The strain along [100] under uniaxial stress is varied until the calculated density of TaNbAsP (Imm2) comes within 0.005 g/cm³ of 9.366 g/cm³. All runs use PBE in VASP 6.6.1. The admissible settings for a run are limited to -1, 0, +1 and +2 %.

The initial run is made at 0 % and gives 9.399 g/cm³. At this stage the result was too high. It is known that stretching a crystal usually lowers its density. Accordingly, the search moved to +1 %, where the calculated value was 9.364 g/cm³. With 9.364 g/cm³ at +1 %, the target is met after two runs. Interpolation between the runs places exactly 9.366 g/cm³ at about +0.94 %.